**Biaxial strain in the (001) plane as a means to set the maximum atomic spin moment of Mn2Fe3 (Fmmm)**

At which biaxial strain in the (001) plane does the maximum atomic spin moment of Mn2Fe3 (Fmmm) come to 2.04 μB, within 0.01 μB? This is answered with PBEsol in Quantum ESPRESSO. The available runs are limited to -3.6, -2.4, -1.2 and 0 %.

The search starts at 0 %. This gives 2.15 μB. Too high a result at the end of the range leaves only one direction open. The first run gave such a result. The next run therefore uses -1.2 %. It yields 2.11 μB.

A straight line through the last two points crosses the target at about -3.3 %. The run at -3.6 %, the nearest setting, gives 2.05 μB. This lies close enough to the target of 2.04 μB. The search stops after three runs.

The table that follows summarises the runs. Their order is the order of calculation.

| strain (%) | max. spin moment of an atom (μB) |
|---|---|
| 0 | 2.15 |
| -1.2 | 2.11 |
| -3.6 | 2.05 |